Finding a crystal with a given density among crystals that contain oxygen

Here it is shown how one of 9 crystals that contain oxygen can be found with a density within 0.100 g/cm³ of 4.806 g/cm³. Each calculation is made with MACE-MPA-0 in MACE and covers a single candidate.

The table below gives the known mean atomic mass of all candidates.

| candidate | mean atomic mass (u) |
|---|---|
| Ti2CoNiO6 (R3) | 31 |
| TiHgB2O6 (R-3) | 37 |
| TaNbGa2O8 (I-4m2) | 45 |
| AuO2 (I4_1/amd) | 76 |
| LaLuMgO4 (I4mm) | 57 |
| InAgO2 (P6_3/mmc) | 64 |
| Na2ZnO2 (P2_1/c) | 29 |
| MgZn4CdO6 (C2) | 41 |
| CaBi2O6 (Pmn2_1) | 62 |

In earlier results for crystals that contain oxygen, crystals with a higher mean atomic mass mostly showed a higher density. Candidates are therefore picked with this trend in mind.

To begin with, the density of MgZn4CdO6 is calculated. It is 5.249 g/cm³.

This result is too high, so a crystal with a lower mean atomic mass is chosen next: TiHgB2O6, whose mean atomic mass is 37 u. It gives 5.584 g/cm³.

With TiHgB2O6, the search has moved away from the target, contrary to the rule of thumb. Mean atomic mass is thus only a rough guide, and further candidates are tried. A lower mean atomic mass should bring the value down, so Na2ZnO2 is chosen, with 29 u. Its result is 3.464 g/cm³.

A straight line through the last two results puts the target at a mean atomic mass of about 34 u. Of the remaining candidates, Ti2CoNiO6 comes nearest, with 31 u, and gives 4.867 g/cm³.

This crystal is therefore the one that was looked for, and the search is complete.